Volume per atom of Al6CuIr (P-6m2) as a function of pressure

At which pressure does the volume per atom of Al6CuIr (P-6m2) equal 15.52 Å³, within 0.04 Å³? optB88-vdW calculations in CP2K are used to answer this. Runs are available at 0, 1.5, 3 and 6 GPa and at no intermediate or further settings.

A first run at 0 GPa results in 15.74 Å³. So far the result is too high. From physics, pressure lowers the volume per atom. Accordingly, 1.5 GPa was run next, and it gave 15.53 Å³. Since this is close enough to 15.52 Å³, the search is complete.